## Finding the right biaxial strain in the (0001) plane for a chosen volume per atom in WMoN2 (P-3m1)

The question here is which biaxial strain in the (0001) plane brings the volume per atom of WMoN2 (P-3m1) to 10.036 Å³, within 0.010 Å³. We answer it with MACE-MPA-0 calculations in MACE. Runs are possible at -1, -0.5, 0, +0.5 and +1 %, and at no other settings.

The first run, at 0 %, gives 9.955 Å³. Physics gives a clear hint here, since stretching a crystal usually gives it more volume. As the value so far is too low, the next step is +1 %, which yields 10.104 Å³. A linear estimate from the last two runs points to about +0.54 %. The nearest setting we can use is +0.5 %, and it gives 10.029 Å³. That is within the tolerance, so the search ends here after three runs.